Calculations with PET-OMat-S in UPET 0.3.1 were used to find the biaxial strain in the (001) plane at which CuAuSn4Pb4 (C2) has a mean nearest-neighbour distance of 2.8564 Å, within 0.0010 Å. Only -1, 0, +1 and +2 % are available as settings for these runs.

A value of 2.8545 Å was obtained from the first run, at +1 %.

The run so far gave a value that is too low, and stretching a crystal usually moves its atoms apart. This points towards +2 %, which was run next and gave 2.8596 Å.

Neither +1 % nor +2 % gives a result within the tolerance, although the target of 2.8564 Å lies between their results and no available setting lies between them. The closest value, 2.8545 Å, was obtained with +1 %. The target would be reached at about +1.4 % on a straight line between the two.